## Finding a chosen substitution energy among iodine-doped crystals

The target is a substitution energy of 1.940 eV, within 0.080 eV. There are 14 iodine-doped crystals to choose from. Candidates are calculated one by one, using PBEsol in VASP 6.6.1. The change in volume per atom of every candidate is known from earlier calculations. Here they are.

| candidate | crystal structure | defect | change in volume (%) |
|---|---|---|---|
| Zn2SeS | P3m1 | I-doped, cell of 32 atoms | 2.99 |
| In7Te10 | R32 | I-doped, cell of 34 atoms | 0.01 |
| PbBrF | P4/nmm | I-doped, cell of 24 atoms | 2.35 |
| BaBr2 | Pnma | I-doped, cell of 24 atoms | 1.22 |
| Pb3SeS2 | I4/mmm | I-doped, cell of 30 atoms | 2.56 |
| Be3CdSe3S | R3m | I-doped, cell of 32 atoms | 3.00 |
| Li2Mg3As2Se | P4/mmm | I-doped, cell of 32 atoms | 1.86 |
| Zn3HgTe2S2 | P3m1 | I-doped, cell of 48 atoms | 1.39 |
| Se | P3_121 | I-doped, cell of 27 atoms | 1.73 |
| MgZn5Te3S3 | P3m1 | I-doped, cell of 36 atoms | 3.37 |
| MgCdTe2 | P-4m2 | I-doped, cell of 32 atoms | 2.07 |
| LiH2BrO | Cmcm | I-doped, cell of 40 atoms | 2.70 |
| Hg2SeS | P3m1 | I-doped, cell of 36 atoms | 2.14 |
| FeSe2 | Pnnm | I-doped, cell of 24 atoms | 2.83 |

Earlier results for iodine-doped crystals show a trend. Those with a larger change in volume per atom mostly have a higher substitution energy. This guides the choice.

Start with I-doped FeSe2. The calculation gives 1.491 eV. Too low. The next candidate needs a larger change in volume per atom. That is I-doped Be3CdSe3S, at 3.00 %. Its result is 2.793 eV. This lies above the target. A smaller change in volume per atom should help. I-doped Zn2SeS is taken next, with a change in volume per atom of 2.99 %. The result is 1.970 eV. That is close enough to 1.940 eV. So this crystal is the answer. It took three runs.